### Target defect formation energy in point defects in crystals that contain germanium

Goal: find one of 13 point defects in crystals that contain germanium with a defect formation energy of 11.12 eV, within 0.40 eV. Candidates are calculated one by one with LDA in VASP.

The following table gives the known maximum shift of a host atom of the candidates. All values are from earlier calculations.

| candidate | crystal structure | defect | max. shift of a host atom (Å) |
|---|---|---|---|
| SiGeO4 | Pc | O vacancy (site 1 of 4), cell of 23 atoms | 0.71 |
| Ge3N4 | I-43d | Ge interstitial, cell of 29 atoms | 1.13 |
| Si5GeN8 | Pm | Si vacancy (site 3 of 5), cell of 27 atoms | 0.82 |
| Si2Ge | P-3m1 | Si-on-Ge antisite, +1% biaxial strain in the (0001) plane, cell of 24 atoms | 0.04 |
| Si3Ge3N8 | P-6 | N interstitial, cell of 29 atoms | 0.46 |
| HfGeSn2O8 | Cmm2 | O vacancy (site 1 of 4), cell of 23 atoms | 0.61 |
| MgGeN2 | Pna2_1 | N vacancy (site 1 of 2), cell of 31 atoms | 0.11 |
| GeSeS | – | Se vacancy, sheet, cell of 35 atoms | 0.26 |
| Mg2SiGeO6 | R3 | O vacancy (site 2 of 2), cell of 39 atoms | 0.38 |
| SiGe2Sn | R3m | Sn vacancy (site 1 of 2), cell of 31 atoms | 0.66 |
| Ge2SiN4 | P2_1/m | Si vacancy, cell of 27 atoms | 0.28 |
| SiGeN2O | Cc | Ge-on-Si antisite, cell of 30 atoms | 0.18 |
| Ge2SeS | R3m | Ge-on-Se antisite, cell of 28 atoms | 0.16 |

For point defects in crystals that contain germanium, earlier results link the two properties. Those with a larger maximum shift of a host atom mostly have a higher defect formation energy. The next candidate is chosen on this basis. First we calculate the O vacancy in Mg2SiGeO6. The defect formation energy is 5.68 eV. The result is below the target. Next is the Si vacancy in Si5GeN8, whose maximum shift of a host atom is larger, at 0.82 Å. It gives 11.31 eV. The target is met by the Si vacancy in Si5GeN8, with 11.31 eV, after two runs.